# Finding the biaxial strain in the (100) plane that gives ZrHfTi2N4 (Pmmm) a chosen in-plane stress

For ZrHfTi2N4 (Pmmm) I look for the biaxial strain in the (100) plane at which the in-plane stress comes to −13.060 GPa, within 1.000 GPa, using SevenNet-l3i5 calculations in SevenNet. The runs I have available cover -2.4, -1.2, +1.2 and +2.4 % and nothing in between.

My first calculation is at −1.2 %. It gives −6.025 GPa. So far the result is too high, and I know that more stretching needs more tensile stress. That points me to −2.4 %. It gives −12.549 GPa. The result lies within the tolerance of the target, so I am done after two runs.